**Matching a target substitution energy among iodine-doped crystals**

Among 10 iodine-doped crystals, which one reaches a substitution energy of 0.73 eV, within 0.06 eV? Calculations with PBEsol in VASP 6.6.1 go through them one at a time.

Here is the distance to the site's neighbours for each candidate, taken from earlier calculations.

| candidate | crystal structure | defect | mean distance to neighbours (Å) |
|---|---|---|---|
| Zn2TeSe | P3m1 | I-doped, cell of 36 atoms | 2.8096 |
| Mg3Br4F2 | I4/mmm | I-doped, cell of 36 atoms | 2.8521 |
| MgZn5Te3S3 | P3m1 | I-doped, cell of 36 atoms | 2.8562 |
| FeSe2 | Pnnm | I-doped, cell of 24 atoms | 2.5205 |
| Zn3HgTe2S2 | P3m1 | I-doped, cell of 48 atoms | 2.9239 |
| BiSbTe3 | – | I-doped, sheet, cell of 20 atoms | 3.2060 |
| Cd3TeSeS | P3m1 | I-doped, cell of 24 atoms | 2.9898 |
| ZrNCl | – | I-doped, sheet, cell of 24 atoms | 3.2371 |
| ZnS | zinc blende | I-doped, cell of 32 atoms | 2.7733 |
| Hg2TeS | R3m | I-doped, cell of 28 atoms | 3.0499 |

Previous results for iodine-doped crystals point to a simple pattern. Where the distance to the site's neighbours is larger, the substitution energy is mostly lower, and the search follows that. The search opens with I-doped Cd3TeSeS, and the result is 0.14 eV. That is too low, so a crystal with a smaller distance to the site's neighbours is next: I-doped Mg3Br4F2, whose distance to the site's neighbours is 2.8521 Å. It gives 0.70 eV. So I-doped Mg3Br4F2 is the match, at 0.70 eV, found after two runs.